**Finding the biaxial strain in the (11-20) plane that gives Mg2In2O5 (P6_3/mmc) a chosen volume per atom**

The aim is to find the biaxial strain in the (11-20) plane at which Mg2In2O5 (P6_3/mmc) has a volume per atom of 13.214 Å³, within 0.020 Å³. The runs were made with r2SCAN in VASP 6.6.1. For this question the available settings are -2, -1, 0, +1 and +2 %. No other values can be computed.

At +1 %, the first run yields 13.079 Å³.

Here the value is too low, and stretching a crystal usually gives it more volume. This points to +2 % as the next setting, which yields 13.214 Å³. Since this falls within the tolerance, the search is complete after two runs.